Tuning of the volume per atom of AlCoNiPt (Pmmm) by strain along [001] under uniaxial stress

Sought is the strain along [001] under uniaxial stress at which AlCoNiPt (Pmmm) has a volume per atom of 12.152 Å³, within 0.006 Å³. Calculations with PBEsol in VASP are used. Only -2, -1, 0, +1 and +2 % are supported as settings for new runs.

The calculation at −1 % yields 12.178 Å³. It is known that stretching a crystal usually gives it more volume. With the current value too high, −2 % was therefore chosen next, and 12.151 Å³ was obtained. This result lies within the tolerance of the target value, so no further runs were made.